The question is at which biaxial strain in the (0001) plane the band gap of HfSiC2 (P3m1) reaches 1.649 eV, within 0.007 eV. We answer it with GLLB-SC calculations in GPAW. The crystal structures were relaxed beforehand with PBE, a different method from the one used here. Any run has to use one of -3, -1.5, 0, +1.5 and +3 %. Settings in between are not available.

At 0 % the result is 1.610 eV. The value falls short, but one run gives no direction. At +3 % we get 1.669 eV. From the last two runs, a straight line gives about +2.0 %. Closest available is +1.5 %, which gives 1.635 eV. The target 1.649 eV falls between the results for +1.5 % and +3 %, which sit next to each other in the list of settings. Both miss the tolerance. The best we can do is +1.5 %, with 1.635 eV. Interpolating linearly, the target would be hit at about +2.1 %.